The target is a mean nearest-neighbour distance of 2.901 Å for ScSb (rock salt), within 0.003 Å. To find the share of Sb replaced by Bi that gives it, runs with PBEsol in Quantum ESPRESSO 7.5 were made. Runs are restricted to 0, 25, 50, 75 and 100 %, and no intermediate settings can be computed.

The search begins at 75 %, which gives 2.954 Å.

Too high so far. A single run cannot show the direction, so the next run is at 100 %, which gives 2.971 Å.

Wrong direction. Going to the other side, to 50 %, gives 2.936 Å.

Still short of the target after a step in the right direction, the search moves on to 0 %, which gives 2.902 Å.

That is close enough to 2.901 Å, so the search stops after four runs.